Problem: which of the 11 crystals that contain oxygen has a maximum atomic spin moment of 3.411 μB, to within 0.090 μB? The maximum atomic spin moment is calculated with revPBE in FLEUR, one candidate at a time. Before these calculations, the structures were relaxed with PBEsol. Earlier calculations give the density of states near the Fermi level of each candidate, listed below.

| candidate | structure | DOS within 0.2 eV of the Fermi level (states/eV per atom) |
|---|---|---|
| La2MnAlO6 | C2/m | 0.131 |
| Ce2SbO2 | I4/mmm | 1.739 |
| Sr2NbRuO6 | I4/m | 0.323 |
| TiAl3O6 | R3 | 0.425 |
| Ce2BiO2 | I4/mmm | 1.896 |
| Ce2AsO2 | I4/mmm | 1.598 |
| BaSrRu2O6 | Fm-3m | 0.485 |
| RuBiO3 | cubic perovskite | 0.706 |
| TiNbO4 | R-3m | 0.615 |
| LaFeO3 | R-3c | 0.509 |
| TiTaO4 | R-3m | 0.675 |

Among crystals that contain oxygen, a higher density of states near the Fermi level has mostly gone with a smaller maximum atomic spin moment in earlier results, and we use this to choose.

Candidate 1 is BaSrRu2O6, with a maximum atomic spin moment of 1.005 μB. The value is too low. Moving to a lower density of states near the Fermi level, La2MnAlO6 (0.131 states/eV per atom) gives 3.354 μB. The target of 3.411 μB is met by La2MnAlO6 (3.354 μB), after two runs.